This workflow searches for the biaxial strain in the (001) plane that brings the in-plane stress of FeNi2Pt3 (P2/m) to 2.21 GPa (tolerance 0.50 GPa). Each run is an EAM calculation in LAMMPS 22 Jul 2025. Calculations can be carried out only at -1.6, -0.8, +0.8 and +1.6 %, so any answer is restricted to these settings.

The search begins with a run at −0.8 %. The result is −2.30 GPa. Because more stretching needs more tensile stress and the current value is too low, the workflow selects +1.6 % as the next setting. It returns 4.45 GPa. The last two runs, joined by a straight line, point to about +0.80 %. Running at the nearest available setting, +0.8 %, gives 2.26 GPa. That is within the tolerance of the target value, and no further runs are needed.